### Matching a desired Debye temperature within a set of crystals that contain calcium

Here we search 14 crystals that contain calcium for one with a Debye temperature of 136.98 K, accepting a deviation of 10.00 K. The calculations, made one candidate at a time, use PET-OMat-S in UPET.

The table below lists the mean nearest-neighbour distance of each candidate, as known from earlier calculations.

\begin{tabular}{lrr}
\hline
candidate & structure & mean nearest-neighbour distance (Å) \\
\hline
CaPtB2O6 & R-3 & 1.5509 \\
CaMg2AsP & P3m1 & 2.7060 \\
Ca2ZrPtO6 & C2/m & 2.1236 \\
CaTi2S4 & Imma & 2.4152 \\
Ca3GeP & Pm-3m & 2.9194 \\
CaAlIn & Imma & 3.0875 \\
SrCa2AsBr3 & P4/mmm & 3.0245 \\
CaGa2Te4 & Cccm & 2.7669 \\
BaCaMg4Sb4 & P2/m & 2.9822 \\
Ca2TiMnO6 & P4/mmm & 2.0619 \\
CaLi4MgSi2 & R3m & 2.6459 \\
CaAg3 & Cu3Au type & 3.1155 \\
Na3CaYS4 & P-43m & 2.7072 \\
Ca2CuGe & Amm2 & 2.7189 \\
\hline
\end{tabular}

For crystals that contain calcium, earlier results suggest a simple rule: where the mean nearest-neighbour distance is larger, the Debye temperature is mostly lower. We let this rule guide the search.

1. Our starting candidate is Na3CaYS4, whose Debye temperature is found to be 282.03 K.
2. The result exceeds the target. Following the rule of thumb, we move to a larger mean nearest-neighbour distance and calculate CaAg3, whose mean nearest-neighbour distance is 3.1155 Å. The result is 133.65 K.

Its value matches the target of 136.98 K within the tolerance, so this crystal is the one we sought.